For Co3Ni2Pd2 (R3m), the density should reach 9.827 g/cm³, give or take 0.020 g/cm³. The setting varied is the biaxial strain in the (0001) plane, and each run uses PBE in the unnamed code. Runs are available only at the following settings: -1.6, -0.8, 0, +0.8 and +1.6 %.

Starting at +0.8 %, the calculation gives 9.617 g/cm³.

The value so far is too low. Since stretching a crystal usually lowers its density, the next setting to try is −0.8 %, and it gives 9.823 g/cm³. That falls within the tolerance, which completes the search in two runs.